**Search for a wanted ionisation energy among films that contain selenium**

We look for a crystal with an ionisation energy of 4.81 eV, within 0.07 eV, among 12 films that contain selenium. Candidates are calculated one at a time with LDA, using Quantum ESPRESSO.

The following table gives the band gap of the candidates, based on earlier calculations.

```
candidate        crystal structure    film  band gap (eV)
Hg2TeSe(11-20)                P3m1   6.6 Å          0.994
TaSeN(010)                  P2_1/c   5.7 Å          0.432
In4Se3(100)                   Pnnm  12.1 Å          0.156
Pb5SeS4(110)                I4/mmm   5.9 Å          1.229
MgHgSe2(11-20)                P3m1   4.3 Å          2.066
PbSe(110)                rock salt  17.4 Å          0.556
ZnCd2SeS2(010)                  Cm   4.0 Å          2.077
Cd2TeSe(11-20)                P3m1   6.6 Å          1.635
Zn2CdSe3(11-20)               P3m1   6.1 Å          1.678
CdSe(10-10)               wurtzite   3.7 Å          1.621
Mg4Se3S(11-20)                 R3m   8.2 Å          2.801
Sc2GeTe3Se(010)               Imm2   5.7 Å          0.344
```

Among films that contain selenium, a larger band gap has mostly gone together with a higher ionisation energy in earlier results, and the search uses this to choose the next candidate. We start with In4Se3(100), which gives 4.52 eV. This is too low, so the next candidate has a larger band gap: PbSe(110), whose band gap is 0.556 eV. It gives 4.80 eV. This is the crystal the search was looking for.